**Which of the films that contain phosphorus has the wanted electron affinity**

So here's the problem: of 11 films that contain phosphorus, which one has an electron affinity of 4.83 eV, to within 0.05 eV? We'll compute the electron affinity one candidate at a time, with LDA in VASP 6.6.1. Before these calculations, the crystal structures had already been relaxed with PBE.

So before starting, here is the band gap of each candidate, as found in earlier calculations.

<table>
<tr><th>candidate</th><th>crystal structure</th><th>film</th><th>band gap (eV)</th></tr>
<tr><td>InP(110)</td><td>zinc blende</td><td>6.3 Å</td><td>0.63</td></tr>
<tr><td>AlGa2In2P5(11-20)</td><td>R3m</td><td>8.0 Å</td><td>1.29</td></tr>
<tr><td>B7As2P5(110)</td><td>–</td><td>11 Å, As at the surface</td><td>0.25</td></tr>
<tr><td>Pb2PF(11-20)</td><td>R-3m</td><td>4.2 Å</td><td>1.02</td></tr>
<tr><td>GaP(110)</td><td>zinc blende</td><td>7.8 Å</td><td>1.17</td></tr>
<tr><td>B2PN(11-20)</td><td>R3m</td><td>8.7 Å</td><td>0.17</td></tr>
<tr><td>Al2AsP(11-20)</td><td>R3m</td><td>6.0 Å</td><td>0.32</td></tr>
<tr><td>BP(10-10)</td><td>wurtzite</td><td>11.1 Å</td><td>0.51</td></tr>
<tr><td>B7P5N2(110)</td><td>–</td><td>11 Å, N at the surface</td><td>0.32</td></tr>
<tr><td>AlGa4P5(100)</td><td>I-4m2</td><td>7.8 Å</td><td>1.19</td></tr>
<tr><td>Al2InP3(11-20)</td><td>P3m1</td><td>4.0 Å</td><td>2.06</td></tr>
</table>

The choice is guided by earlier results for films that contain phosphorus, in which a larger band gap mostly came with a smaller electron affinity. For the first run we take Al2InP3(11-20) and get 3.96 eV. Since that's too low, we look for a smaller band gap. For GaP(110) the band gap is 1.17 eV, and the result is 4.38 eV. Using a straight line through the two latest results, we'd want a band gap of about 0.22 eV. Among those left, B7As2P5(110) is nearest at 0.25 eV, and its result is 5.22 eV. Fitting a straight line through the last two results gives a band gap near 0.68 eV. We pick InP(110), at 0.63 eV, the nearest one left, and get 4.80 eV. This result falls within the tolerance, which makes this crystal the one being looked for.